# The share of In replaced by Zr at which InN (zinc blende) reaches the lattice parameter a I was after

My question here is simple: what share of In replaced by Zr brings the lattice parameter a of InN (zinc blende) to 5.0086 Å, give or take 0.0009 Å? To find out, I ran r2SCAN calculations in VASP. The settings available to me were limited to 0, 3.7, 6.25 and 12.5 %.

My first run, at 12.5 %, gives 5.0219 Å.

At the edge of the available range, the first setting gives a value above the target. The search is thus restricted to one side. Setting 6.25 % is tried next and yields 5.0119 Å.

The linear estimate from the last two runs is about 4.2 %. The nearest setting I can use is 3.7 %, which gives 5.0090 Å.

At 3.7 %, the result of 5.0090 Å is close enough to 5.0086 Å. It took three runs.